This section asks which biaxial strain in the (001) plane gives TiTaN2 (P4/mmm) a mean nearest-neighbour distance of 2.170 Å, within 0.001 Å. Each run is a revPBE calculation in SIESTA. The calculations are limited to a fixed set of settings, namely 0, +0.8, +1.6 and +2.4 %.

The first run, at +1.6 %, gives 2.165 Å. The result lies below the target. To learn which way to go, we add a run at 0 %, which gives 2.178 Å. A linear estimate through the two most recent results points to about +0.98 %. At +0.8 %, the nearest setting available, we get 2.171 Å. The result falls within the tolerance, which completes the search in three runs.